At which biaxial strain in the (001) plane does the minimum optical phonon frequency of Ta3NbC4 (Pm-3m) reach 102 cm⁻¹, within 3 cm⁻¹? We answer this with SevenNet-l3i5 calculations in SevenNet 0.13.0. Runs can be performed at 0, +0.8, +1.6 and +2.4 %, but not at any intermediate setting.

The first calculation, at +2.4 %, yields 46 cm⁻¹.

Our first choice was an extreme setting, and its result was too low. All remaining candidates therefore lie on one side, and +1.6 % comes next, with a result of 73 cm⁻¹.

The last two runs suggest, on a straight line, a setting of about +0.74 %. We use +0.8 % and get 91 cm⁻¹.

Drawing a straight line through the latest two points puts the target near +0.31 %. At 0 %, the closest setting, the result is 103 cm⁻¹.

This matches the target of 102 cm⁻¹ within the tolerance, so the search ends.